Using GPAW 26.7.0 with HSE06@PBE, I determine which of 11 films with (10-10) faces has an ionisation energy of 9.04 eV, to within 0.09 eV, by calculating one candidate after another. Before these calculations, I had relaxed the crystal structures with LDA. Earlier calculations give the following band gap for the candidates.

| candidate | crystal structure | film | band gap (eV) |
|---|---|---|---|
| InP(10-10) | wurtzite | 10.7 Å | 1.806 |
| GaP(10-10) | wurtzite | 13.2 Å | 1.982 |
| Mg2ZnO3(10-10) | P-3m1 | 5.1 Å | 3.707 |
| GaInO3(10-10) | P6_3/mmc | 5.7 Å | 3.063 |
| CdO(10-10) | – | 12 Å, Cd at the surface | 1.049 |
| SiGe3(10-10) | P6_3mc | 13.6 Å, H-capped | 1.322 |
| AlP(10-10) | wurtzite | 6.6 Å | 2.589 |
| GaAs(10-10) | – | 10 Å, As at the surface | 1.692 |
| AlAs(10-10) | – | 14 Å, As at the surface | 2.145 |
| Cs2ZrF6(10-10) | P-3m1 | 10.7 Å | 8.494 |
| MgCd3O4(10-10) | – | 12 Å, Mg at the surface | 1.575 |

Guide for the search: among films with (10-10) faces, earlier results show that a larger band gap mostly comes with a higher ionisation energy.

I begin with GaP(10-10) and obtain an ionisation energy of 5.60 eV.

Too low. The next candidate has a larger band gap: Cs2ZrF6(10-10) (8.494 eV). The result is 9.03 eV.

The result is close enough to 9.04 eV, so this crystal is my answer.